## Finding the pressure at which GeO2 (rutile) reaches a given lattice parameter a

The lattice parameter a of GeO2 (rutile) depends on the pressure. We seek the setting that gives 4.339 Å, within 0.005 Å, using calculations with r2SCAN+D3(BJ)-ATM in the unnamed plane-wave code. Calculations are available only at the following settings: 0, 5, 10 and 15 GPa.

Starting at 0 GPa, we obtain 4.401 Å.

We know from physics that pressure usually shortens the lattice parameters. With the present value too high, the appropriate next setting is 10 GPa, and the calculation there gives 4.337 Å.

This lies within the tolerance of the target, and the search ends here after two runs.

For reference, interpolation between the runs gives about 9.69 GPa as the setting for exactly 4.339 Å.